Crystals of space group P-3m1: screening for a target band gap

Among 13 crystals of space group P-3m1, we look for a band gap of 1.8 eV within 0.1 eV, running GLLB-SC calculations in GPAW 26.7.0 for one candidate at a time. Before these calculations, r2SCAN relaxes all crystal structures. The table below lists the mean atomic mass of each candidate, which is already known.

| candidate | mean atomic mass (u) |
|---|---|
| Nb2SnO6 | 44.50 |
| Cs2TiF6 | 47.52 |
| BaMg2P2 | 49.58 |
| CaMg2Bi2 | 101.33 |
| BaMg2Sb2 | 85.89 |
| Ca2MgS3 | 33.44 |
| SrCa2P2 | 45.94 |
| Pb3Te2Se | 159.30 |
| SrCa2N2 | 39.16 |
| SrCa2As2 | 63.52 |
| Cd2HgF6 | 59.93 |
| CaBe2As2 | 41.59 |
| SrCa2Sb2 | 82.26 |

Among crystals of space group P-3m1, a higher mean atomic mass mostly goes with a smaller band gap, according to earlier results. The search uses this to pick candidates.

Our first calculation, for Pb3Te2Se, yields a band gap of 1.3 eV.

We are below the target and move to a lower mean atomic mass: CaMg2Bi2, at 101.33 u, yields 1.4 eV.

To bring the value up, we take SrCa2Sb2, a crystal with a lower mean atomic mass of 82.26 u. The result is 2.5 eV.

A linear estimate from the last two results suggests a mean atomic mass of roughly 94.40 u. The closest remaining candidate is BaMg2Sb2, with 85.89 u, whose calculation yielded 1.8 eV.

This is the crystal in question, and the search ends after four runs.